**Which of the crystals of three elements has the wanted transverse speed of sound**

This section describes a search among 11 crystals of three elements for a transverse speed of sound of 1.927 km/s, allowing 0.050 km/s. Candidates are calculated one at a time with Stillinger-Weber in LAMMPS.

We begin from the mean nearest-neighbour distance of the candidates, taken from earlier calculations and given in the table that follows.

| candidate | structure | mean nearest-neighbour distance (Å) |
|---|---|---|
| Zn3TeS2 | P3m1 | 2.4010 |
| CdZnS2 | Pmc2_1 | 2.3910 |
| Zn4HgTe5 | I-4 | 2.6570 |
| Hg3SeS2 | R3 | 2.5514 |
| Zn6Te5Se | P3m1 | 2.5899 |
| Cd2Hg5S7 | R3m | 2.5321 |
| ZnCdSe2 | P3m1 | 2.4941 |
| Hg5Te3Se2 | I-4m2 | 2.7083 |
| HgZnTe2 | P6_3mc | 2.6784 |
| Zn3TeS2 | Cmc2_1 | 2.4144 |
| Hg7Te5Se2 | Cm | 2.7154 |

The search is guided by a trend seen in earlier results for crystals of three elements, namely that those with a larger mean nearest-neighbour distance mostly have a lower transverse speed of sound.

Our first calculation is for Zn3TeS2 (Cmc2_1), and the result is 2.722 km/s.

The result lies above the target, and we therefore turn to a crystal with a larger mean nearest-neighbour distance: Zn6Te5Se, whose mean nearest-neighbour distance is 2.5899 Å. It gives 2.041 km/s.

From a straight line through the two latest results, the target should be near a mean nearest-neighbour distance of 2.6193 Å. The nearest candidate left is Zn4HgTe5, at 2.6570 Å, with a result of 1.744 km/s.

The outcome of this search is negative. Judging from the values already obtained and from the rule that guided the choice of candidates, the crystal sought would have a mean nearest-neighbour distance somewhere between 2.5899 Å and 2.6570 Å. Among the candidates not yet tried, there is none in this range. The closest value we obtained was 2.041 km/s, for Zn6Te5Se.